In this part I wanted to find out at which biaxial strain in the (0001) plane the in-plane stress of InAlN2 (P3m1) reaches 4.582 GPa, within 0.500 GPa. To answer this I ran calculations with LDA in CP2K 2026.2. I could only run the calculations at -1.5, -0.75, +0.75 and +1.5 %.

I began with a run at -1.5 %, which gave -5.191 GPa. Because more stretching needs more tensile stress, and my value was too low, I tried -0.75 % next and obtained -2.529 GPa.

A straight line through the last two runs reaches the target at about +1.25 %. The nearest setting I could use was +1.5 %, and it gave 4.649 GPa. The result is within the tolerance, which ended the search after three runs.